### Screening of crystals of space group Cm for a set band gap

PBE calculations in VASP are run one candidate at a time to find which of 11 crystals of space group Cm has a band gap of 1.257 eV, within 0.100 eV. For the candidates, earlier calculations provide the formation energy listed here.

```
candidate	formation energy (eV/atom)
Al3Ga2BN6	-0.89
ScGaO3	-2.61
Ga3In2P5	-0.33
LuZrAu3Pt	-0.88
Mg2Zn2TeSe3	-0.88
AlInB4Sb6	0.42
Ge5Te4S	-0.10
MgZn5Se6	-0.79
Ge2Pb2C	0.58
Ge2Sn2Te3S	-0.21
Cr2WMoN4	-0.39
```

Guiding the choice here is a trend from earlier results for crystals of space group Cm, in which a higher formation energy mostly comes with a smaller band gap.

1. Starting with Al3Ga2BN6, the band gap comes out as 3.256 eV.
2. Ge2Pb2C follows, as its formation energy of 0.58 eV/atom is higher and the last result was too high. The result is 0.000 eV.
3. Drawing a straight line through the last two results points to a formation energy of about 0.01 eV/atom. Ge5Te4S, with -0.10 eV/atom, is nearest among those left and gives 0.577 eV.
4. MgZn5Se6 follows, as its formation energy of -0.79 eV/atom is lower and the last result was too low. The result is 1.324 eV.

With the target of 1.257 eV met within the tolerance, this crystal is the one that was looked for.